The question is which of 9 crystals of three elements reaches a minimum direct gap of 7.396 eV, within 0.200 eV. I compute the candidates one by one with revPBE+D3(BJ) in VASP.

I list below the formation energy of each candidate, as known from earlier calculations.

```
candidate	structure	formation energy (eV/atom)
SrMg2F6	P-3m1	-3.478
Al2TeSe	R3m	-0.384
MgZn5O6	P3m1	-1.565
Si2CO2	I-4m2	-1.565
SrCd2F6	P-3m1	-2.707
LiHF2	R-3m	-2.292
SrCa2F6	P-3m1	-3.927
Al3Sb2As	Imm2	-0.104
MgZnO2	Pmn2_1	-2.011
```

Earlier results for crystals of three elements show that those with a higher formation energy mostly have a smaller minimum direct gap. I used this to choose among the candidates.

1. I start with SrMg2F6, whose minimum direct gap comes out at 6.521 eV.
2. The last result falls short, so I turn to SrCa2F6, whose formation energy of −3.927 eV/atom is lower. This gives 7.353 eV.

This crystal meets the target of 7.396 eV, which ends the search.